The question here is at which pressure the mean nearest-neighbour distance of Ti4Co7Si3Ge3 (R3m) reaches 2.3701 Å, within 0.0010 Å. I answer it with calculations using r2SCAN in VASP. For reference, the settings that can be run are 0, 2, 4 and 8 GPa. Values in between cannot be computed directly.

At 8 GPa the result is 2.3551 Å. So far the result is too low. It is known that pressure usually brings the atoms closer together. That points to 2 GPa as the next setting, and it gives 2.3728 Å.

The results at 2 GPa and 8 GPa bracket the target. A run at 4 GPa, between the two, gives 2.3667 Å. The target of 2.3701 Å sits between the results for 2 GPa and 4 GPa, two neighbouring settings, and neither result is close enough. So the search stops here without a match. The closest run is 2 GPa, which gives 2.3728 Å. A straight line between the two results would cross the target at about 2.9 GPa.

The runs described so far are listed below in the order in which they were done.

| pressure (GPa) | mean nearest-neighbour distance (Å) |
|---|---|
| 8 | 2.3551 |
| 2 | 2.3728 |
| 4 | 2.3667 |